The question addressed here is at which strain along [11-20] under uniaxial stress the minimum direct gap of SrPbCl4 (R-3m) comes to 4.15 eV within 0.01 eV. Calculations with PBE in Quantum ESPRESSO provide the answer. Runs can be carried out at 0, +1.5, +3 and +4.5 %, and at no other setting.

A first calculation at +3 % yields 4.23 eV. This value is too high, and a single run does not show which direction to take, so a second run is made at +4.5 %. It gives 4.27 eV.

A linear estimate from the last two results places the target near 0.0 %. The closest setting available, 0 %, yields 4.15 eV. The run at 0 % gives 4.15 eV, which meets the target of 4.15 eV. The search required three runs.